Finding the pressure that gives In2Te3 (R-3m) the density we want

So, for In2Te3 (R-3m): which pressure brings its density to 7.05 g/cm³, to within 0.01 g/cm³? We'll work it out with LDA, using SIESTA 5.4.2. Keep in mind that the choices are 0, 0.5, 1 and 2 GPa. We can't do a run at any other setting.

At 2 GPa, the result is 7.23 g/cm³. So far the result is too high. The physics helps here: pressure raises the density. Following that, we pick 1 GPa, which comes out at 7.11 g/cm³. The linear estimate from the last two runs puts the target at about 0.50 GPa. At 0.5 GPa, the nearest option, we get 7.05 g/cm³. That's within the tolerance of the target, so we can stop here.